Which of 12 crystals with the wurtzite structure has a minimum direct gap of 7.42 eV, within 0.10 eV? The candidates are calculated one by one with WC in FLEUR. All values refer to crystal structures that had been relaxed with PBEsol in an earlier step. The mean atomic mass of each candidate is already known and is listed below.

| candidate | mean atomic mass (u) |
|---|---|
| GaN | 42 |
| CdS | 72 |
| SnC | 65 |
| BP | 21 |
| AgBr | 94 |
| BeTe | 68 |
| InP | 73 |
| BeO | 13 |
| BeSe | 44 |
| GaP | 50 |
| LiI | 67 |
| AlN | 20 |

In earlier results for crystals with the wurtzite structure, the mean atomic mass and the minimum direct gap mostly move in opposite directions: a higher mean atomic mass goes with a smaller minimum direct gap. This is used to select candidates.

1. For GaP, the first candidate, the calculated minimum direct gap is 1.28 eV.
2. This is too low, so a crystal with a lower mean atomic mass is taken next: BeO, whose mean atomic mass is 13 u. It gives 7.48 eV.

This crystal is the one looked for, and no further candidates need to be examined.